Finding the biaxial strain in the (001) plane that gives Fe4Co3Ni (Cmmm) a chosen mean nearest-neighbour distance

Our question concerns Fe4Co3Ni (Cmmm): which biaxial strain in the (001) plane yields a mean nearest-neighbour distance of 2.387 Å within 0.002 Å? We proceed by running PBEsol calculations in VASP. Since calculations could be done at -1.5, -1, -0.5 and 0 % only, the question must be answered among these values.

A first calculation at -0.5 % yields 2.404 Å. -1 % is the next choice: the value is too high, and stretching a crystal usually moves its atoms apart. It yields 2.394 Å. Fitting a straight line to the last two runs puts the target at about -1.35 %. We take -1.5 %, as close as we can get, and find 2.382 Å. No available setting meets the tolerance. The neighbouring settings -1.5 % and -1 % bracket 2.387 Å, yet both miss it. -1.5 % comes closest, with 2.382 Å, and linear interpolation puts the target at roughly -1.29 %.

The following table summarises each run in turn, from first to last.

```
strain (%)  mean nearest-neighbour distance (Å)
-0.5                                      2.404
-1                                        2.394
-1.5                                      2.382
```